The task was to set the biaxial strain in the (0001) plane so that TaW3Se8 (P-6m2) had an in-plane stress of −3.7 GPa, within 0.3 GPa. Calculations with rev-vdW-DF2 in VASP 6.6.1 answered it. We could run the calculations at -1.6, -0.8, +0.8 and +1.6 % and at no other settings.

At +0.8 %, the first run gave 1.7 GPa. So far the result was too high. It is known that more stretching needs more tensile stress. That pointed to −1.6 % as the next setting. The run gave −3.6 GPa. That fell within the tolerance. No further run was needed.